The question here is at which shear strain between [110] and [001] the minimum direct gap of SnO2 (Fd-3m) reaches 1.854 eV, within 0.007 eV. We answer it with PBEsol calculations in VASP. Keep in mind that runs are possible only at 0, +1.5, +3 and +4.5 %, and at no other setting.

At 0 %, our first calculation comes out at 1.945 eV. Starting at the edge of the available settings gave a value above what we want. Nothing lies past that edge, so the search can only continue inward, with +3 %. That run gives 1.853 eV. That is within the tolerance of the target, so the search ends here.